## Locating a prescribed cohesive energy among crystals that contain magnesium

This section reports on a search among 13 crystals that contain magnesium for one with a cohesive energy of 3.95 eV/atom, with a tolerance of 0.10 eV/atom. Each candidate is calculated in turn with PBEsol in VASP. The structures used here were relaxed beforehand with HSE06.

The known values of mean atomic mass for the candidates are collected in the table below.

<table>
<tr><th>candidate</th><th>structure</th><th>mean atomic mass (u)</th></tr>
<tr><td>MgCdSe2</td><td>P-4m2</td><td>73.7</td></tr>
<tr><td>MgGeN2</td><td>R-3m</td><td>31.2</td></tr>
<tr><td>SrMgO2</td><td>P4/mmm</td><td>36.0</td></tr>
<tr><td>MgZnO2</td><td>P3m1</td><td>30.4</td></tr>
<tr><td>MgCN2</td><td>R-3m</td><td>16.1</td></tr>
<tr><td>MgCdS2</td><td>P-4m2</td><td>50.2</td></tr>
<tr><td>MgGeS3</td><td>R-3</td><td>38.6</td></tr>
<tr><td>MgCdS2</td><td>P3m1</td><td>50.2</td></tr>
<tr><td>MgTe</td><td>wurtzite</td><td>76.0</td></tr>
<tr><td>MgS</td><td>wurtzite</td><td>28.2</td></tr>
<tr><td>MgTe</td><td>rock salt</td><td>76.0</td></tr>
<tr><td>MgZnC2N4</td><td>P2/m</td><td>21.2</td></tr>
<tr><td>MgSe</td><td>zinc blende</td><td>51.6</td></tr>
</table>

The choice among the candidates draws on earlier results for crystals that contain magnesium, in which those with a higher mean atomic mass mostly have a lower cohesive energy. The search started from MgTe (wurtzite), for which the calculated cohesive energy is 3.09 eV/atom. Because the result is too low, a candidate with a lower mean atomic mass followed, namely MgSe with 51.6 u. The calculated value is 3.57 eV/atom. The last two results, taken on a straight line, point to a mean atomic mass of approximately 32.3 u. This is best matched among the remaining crystals by MgGeN2, with 31.2 u. The result was 4.11 eV/atom. A linear estimate from the last two results suggests a mean atomic mass of roughly 37.2 u. The closest remaining candidate is SrMgO2, with 36.0 u, whose calculation yielded 5.01 eV/atom. For SrMgO2, the rule of thumb did not hold: the result moved away from the target. Evidently more than the mean atomic mass is involved, and the search proceeds. Because the result is too high, a candidate with a higher mean atomic mass followed, namely MgCdS2 (P-4m2) with 50.2 u. The calculated value is 3.43 eV/atom. The last result is too low, so a crystal with a lower mean atomic mass was taken next: MgGeS3, with a mean atomic mass of 38.6 u. It gave 3.88 eV/atom. This identifies the crystal sought, and no further candidates need to be examined.